# Screening of films with (010) faces by ionisation energy

Task: among 12 films with (010) faces, find one with an ionisation energy of 6.06 eV ± 0.08 eV. Candidates are calculated one by one with PBEsol in Quantum ESPRESSO 7.5.

The table below lists the band gap for each candidate, as obtained in earlier calculations.

```
candidate          crystal structure                   film  band gap (eV)
PtI2(010)                     P2_1/c                 17.0 Å           0.51
SiSnSO3(010)                       –  9 Å, S at the surface           1.17
ZnCd3Se2S2(010)                   Cm                  4.1 Å           2.37
Sn2Pb3Te3Se2(010)               Imm2                 12.5 Å           0.53
Pb5Te2Se2S(010)                  R3m                  6.6 Å           0.50
GaIn2As3(010)                   Imm2                 12.6 Å           0.49
MgZnCd2S4(010)                    Cm                 10.0 Å           2.16
Li4SiGeO6(010)                    Cm                 14.2 Å           4.16
NbNO(010)                     P2_1/c                  7.5 Å           0.85
CaC2(010)                       C2/c                  6.1 Å           1.66
KLaC2O6(010)                    C2/m                  7.6 Å           3.62
Cu2SiSeS2(010)                  Imm2                 11.0 Å           0.39
```

The selection was guided by earlier results for films with (010) faces, according to which those with a larger band gap mostly have a higher ionisation energy. Starting with KLaC2O6(010), an ionisation energy of 6.59 eV is obtained. This is too high, so a crystal with a smaller band gap is taken next: ZnCd3Se2S2(010), with 2.37 eV. It gives 6.04 eV. This crystal is the one sought, and the search ends here.